Finding a crystal with a wanted elastic constant C11 among crystals of space group Fm-3m that contain oxygen

We searched 8 crystals of space group Fm-3m that contain oxygen for an elastic constant C11 of 317.5 GPa within 4.0 GPa, calculating one candidate at a time with PBEsol in the unnamed code.

From earlier calculations, the candidates have the following formation energies:

```
candidate  formation energy (eV/atom)
Ba2GaOsO6                     -2.0812
Sr2HfGeO6                     -2.9047
KBaTa2O6                      -2.9004
Ba2AlOsO6                     -2.3722
Ba2HfTaO6                     -3.1983
SrCaZr2O6                     -3.2537
Sr2VReO6                      -2.5240
Ba2InOsO6                     -2.0220
```

Among crystals of space group Fm-3m that contain oxygen, a higher formation energy has mostly gone with a lower elastic constant C11 in earlier results. The choice follows this.

The search begins with Ba2GaOsO6, at 258.6 GPa. Since the value is too low, we pick Sr2VReO6 with its lower formation energy (-2.5240 eV/atom) and obtain 362.4 GPa. By a straight line through the last two results, the target lies at a formation energy of about -2.3325 eV/atom. The closest remaining crystal, Ba2AlOsO6 (-2.3722 eV/atom), gives 267.8 GPa. No untried candidate has a formation energy between -2.5240 eV/atom and -2.3722 eV/atom, the range indicated by the results and the search rule. The search therefore ends after three runs without a match, with Sr2VReO6 closest at 362.4 GPa.